Which of 10 crystals that contain fluorine has a minimum direct gap of 1.81 eV, within 0.20 eV? We calculate the minimum direct gap one candidate at a time with PBE in FLEUR MaX-R8.1. We used structures previously relaxed at the r2SCAN level. Each candidate's mean atomic mass is already available, as shown below.

```
candidate	structure	mean atomic mass (u)
SrClF	P4/nmm	47
KF	rock salt	29
CsTlF3	Fm-3m	79
ScF3	ReO3 type	25
K2SiF6	Fm-3m	24
SnPbI2F2	P4mm	103
SnPbBr2F2	P4mm	87
BeF2	fluorite	16
BaClF	P4/nmm	64
NaBiF4	R-3m	51
```

We are guided by a trend from earlier results for crystals that contain fluorine: a higher mean atomic mass mostly comes with a smaller minimum direct gap.

Starting with KF, we obtain a minimum direct gap of 6.26 eV. To bring the value down, the search moves to a higher mean atomic mass and takes CsTlF3 (79 u), which gives 2.68 eV. Drawing a straight line through the latest two results gives a mean atomic mass of about 91 u. We calculate SnPbBr2F2 (87 u) and obtain 2.28 eV. The last two results point, on a straight line, to a mean atomic mass of about 96 u. The nearest remaining crystal is SnPbI2F2, with 103 u, giving 1.84 eV. The search ends here, since this crystal is the one that matches 1.81 eV.